## Reaching a target band gap for AlGaWO6 (P-42_1m) by adjusting the biaxial strain in the (001) plane

We want the band gap of AlGaWO6 (P-42_1m) to equal 2.584 eV, within 0.006 eV. The setting we vary is the biaxial strain in the (001) plane. Each run is an HSE06 calculation in VASP. Keep in mind how the structures were prepared. They were relaxed earlier with PBE. Only the following settings can be chosen for a run: -1, -0.5, 0, +0.5 and +1 %.

First we try +0.5 %. We obtain 2.652 eV. The target is lower than this. With only one run, the direction is unknown. So we also calculate at 0 %, which yields 2.620 eV. A straight line through the two latest points crosses the target at roughly -0.56 %. So we go to -0.5 %, the nearest setting. This gives 2.587 eV. This is within the tolerance. So the search stops here.